Finding the biaxial strain in the (0001) plane that gives Co2Ni2Pt (R-3m) the wanted volume per atom

The question here is at which biaxial strain in the (0001) plane the volume per atom of Co2Ni2Pt (R-3m) reaches 12.233 Å³, within 0.020 Å³. We answer it with PET-OMat-S calculations in UPET. The available settings are -0.8, 0, +0.8 and +1.6 %, and no others can be run.

Our first run is at 0 %, with a result of 12.097 Å³. The value so far is too low. Since stretching a crystal usually gives it more volume, the next setting to try is +1.6 %, and it gives 12.369 Å³. The last two runs, joined by a straight line, point to about +0.80 %. So we take +0.8 %, the closest available setting, which gives 12.234 Å³. This falls inside the tolerance, so the search is finished.